This search asks which of 12 crystals that contain lanthanum reaches a volume per atom of 13.6 Å³, within 0.5 Å³. We use PET-OMat-S in UPET 0.3.1 and calculate one candidate at a time.

The mean atomic mass is already known for every candidate and is listed in the table below.

```json
[
  {"candidate": "LaClO (P4/nmm)", "mean atomic mass (u)": 63.45},
  {"candidate": "LaGa2BiO6 (P4/mmm)", "mean atomic mass (u)": 58.33},
  {"candidate": "LaB5P (P4mm)", "mean atomic mass (u)": 31.99},
  {"candidate": "NaLaPt10 (P6/mmm)", "mean atomic mass (u)": 176.06},
  {"candidate": "La6AlPb (P4/mmm)", "mean atomic mass (u)": 133.46},
  {"candidate": "LaYAl4 (F-43m)", "mean atomic mass (u)": 55.96},
  {"candidate": "LaCuSn (P6_3/mmc)", "mean atomic mass (u)": 107.06},
  {"candidate": "LaCrO3 (cubic perovskite)", "mean atomic mass (u)": 47.78},
  {"candidate": "LaNdAl2Si2 (Imm2)", "mean atomic mass (u)": 65.55},
  {"candidate": "LaFeO3 (P-3m1)", "mean atomic mass (u)": 48.55},
  {"candidate": "LaPd3 (Cu3Au type)", "mean atomic mass (u)": 114.54},
  {"candidate": "La2FeO4 (I4/mmm)", "mean atomic mass (u)": 56.81}
]
```

Among crystals that contain lanthanum, earlier results show that the volume per atom is mostly larger when the mean atomic mass is higher. This guided which candidate we tried.

First we calculate NaLaPt10, which gives 18.7 Å³. That lies above the target, so we move to LaPd3, which has a lower mean atomic mass of 114.54 u. The calculation gives 18.9 Å³. The result for LaPd3 does not fit the rule of thumb, since it lies further from the target than before. More than the mean atomic mass must play a part, so we keep searching. We need to bring the value down, so the next crystal should have a lower mean atomic mass. We pick LaNdAl2Si2 (65.55 u) and get 22.3 Å³. The result for LaNdAl2Si2 moved away from the target, against the rule of thumb. So the mean atomic mass is not all that counts, and we continue the search. Since we are above the target, we look for a lower mean atomic mass. For LaB5P it is 31.99 u, and the result is 11.8 Å³. Drawing a straight line through the last two results, we expect the target near a mean atomic mass of 37.74 u. The closest remaining candidate is LaCrO3 (47.78 u), which yields 12.1 Å³. This is too low, so we next take a crystal with a higher mean atomic mass: La2FeO4, whose mean atomic mass is 56.81 u. It gives 13.9 Å³. The calculation for La2FeO4 gives 13.9 Å³, which meets the target. We needed six runs in all.